# Which thickness of a film with (110) faces gives MnAl2Ni (P4/mmm) the required maximum atomic spin moment

The task is to find the thickness of a film with (110) faces at which the maximum atomic spin moment of MnAl2Ni (P4/mmm) reaches 2.97 μB, within 0.01 μB. PBE calculations in the unnamed plane-wave code provide the answer. We can run calculations only at 4, 5.9, 7.9 and 9.9 Å.

At 5.9 Å, the first run yields 3.09 μB.

That lies above the target. One run cannot show which way to move, so the next run goes to 7.9 Å and gives 2.97 μB.

The result lies within the tolerance, which ends the search after two runs.